We ask which of 10 crystals that contain gallium has a shear modulus of 28.71 GPa, within 4.00 GPa, and calculate the shear modulus one candidate at a time with r2SCAN+D3(BJ)-ATM in the unnamed code.

From earlier calculations, the mean nearest-neighbour distance of each candidate is known:

| candidate | structure | mean nearest-neighbour distance (Å) |
|---|---|---|
| LaGaAu | P6_3/mmc | 2.8619 |
| GaIn3SbAs3 | Amm2 | 2.6019 |
| GaIn2N3 | Cm | 2.0298 |
| Li3Al2GaO6 | C2/m | 1.9557 |
| AlGaAsP | I2_12_12_1 | 2.3837 |
| GaBPN | P3m1 | 1.7745 |
| GaS | R-3m | 2.3301 |
| GaSe | P6_3/mmc | 2.4447 |
| AlGaIn4N6 | Cm | 2.0103 |
| Ga3InTeSe3 | P3m1 | 2.5281 |

Among crystals that contain gallium, a larger mean nearest-neighbour distance mostly goes with a lower shear modulus, according to earlier results. The search uses this to pick the next candidate.

1. We begin with Li3Al2GaO6, which gives 107.65 GPa.
2. Too high. The next candidate, GaIn3SbAs3, has a larger mean nearest-neighbour distance (2.6019 Å) and yields 28.33 GPa.

This crystal meets 28.71 GPa, and the search concludes.